We want the volume per atom of ZnGeO3 (Ibam) to be 14.51 Å³, within 0.20 Å³, and vary the share of Ge replaced by Sn to get there. The calculations use MACE-MPA-0 in MACE. The calculations are limited to 0, 25, 50, 75 and 100 %, and no other settings are possible.

Starting at 75 %, the value comes out as 17.23 Å³. That is higher than wanted, but from one run the direction is unclear. A run at 25 % gives 15.43 Å³. The value came closer but is still short of the target, so we continue to 0 % and get 14.63 Å³. That is close enough to the target 14.51 Å³, and the search ends after three runs.